**Search over the share of Ge replaced by C for a target mean nearest-neighbour distance in SiGe4Sn3 (P3m1)**

For SiGe4Sn3 (P3m1), the share of Ge replaced by C required for a mean nearest-neighbour distance of 2.58 Å within 0.03 Å is located by successive PET-OMat-S runs in UPET. Calculations are available only at the following settings: 0, 50, 75 and 100 %.

An initial run at 75 % gives 2.05 Å.

Too low. To determine the trend, a second run is made at 100 %, yielding 2.00 Å.

The change was in the wrong direction. Reversing to 50 % gives 2.23 Å.

Since the previous step was too small, the next setting is 0 %, with 2.58 Å.

With this result inside the tolerance, the search concludes after four runs.

For reference, the full set of runs is tabulated below in order of execution.

```
share replaced (%)  mean nearest-neighbour distance (Å)
75                                                 2.05
100                                                2.00
50                                                 2.23
0                                                  2.58
```